Finding the share of Ni replaced by Pd that gives LaNi5 (P6/mmm) a chosen volume per atom

This search looks for the share of Ni replaced by Pd that gives LaNi5 (P6/mmm) a volume per atom of 15.5 Å³, to within 0.2 Å³. Each run is a MACE-MPA-0 calculation in MACE. The possible settings are 0, 20, 60, 80 and 100 %. Values between them were not calculated.

The first run is made at 100 %. The result is 19.1 Å³. A result that is too high at an extreme setting leaves settings on one side only. The search therefore continued with 80 %. This run gave 18.2 Å³. The last two runs define a straight line. It meets the target at about 20 %. The next run is at 20 %, the nearest setting. The result is 15.4 Å³. The value is within the tolerance of the target, so the search stopped.